This record covers a search among 8 crystals that contain niobium for a volume per atom of 17.06 Å³ within 0.20 Å³. The volume per atom of each candidate was calculated individually, using LDA in SIESTA 5.4.2. For all candidates, the mean atomic mass was available beforehand, as listed below.

```
candidate         structure  mean atomic mass (u)
LiNbO3                 P4mm                  29.6
Sc2TaNbO8                P1                  41.0
Ta3NbO8                P2/m                  63.6
Zr5NbN6                C2/m                  52.8
TaNbBi2                Imm2                 173.0
NbO2                 rutile                  41.6
NbSnPb2O6            P4/mmm                  72.2
AgNbO3     cubic perovskite                  49.8
```

For crystals that contain niobium, earlier results indicated that the volume per atom was mostly larger where the mean atomic mass was higher. The search made use of this.

NbO2 was calculated first. Its volume per atom came out at 11.48 Å³. To bring the value up, a higher mean atomic mass was needed. NbSnPb2O6, at 72.2 u, was calculated and returned 13.43 Å³. Too low. The next candidate, TaNbBi2, had a higher mean atomic mass (173.0 u) and gave 22.22 Å³. The search was closed after three runs with no crystal found. The guiding rule and the results placed the required mean atomic mass between 72.2 u and 173.0 u. No remaining candidate had a mean atomic mass in that interval. The nearest value recorded was 13.43 Å³, for NbSnPb2O6.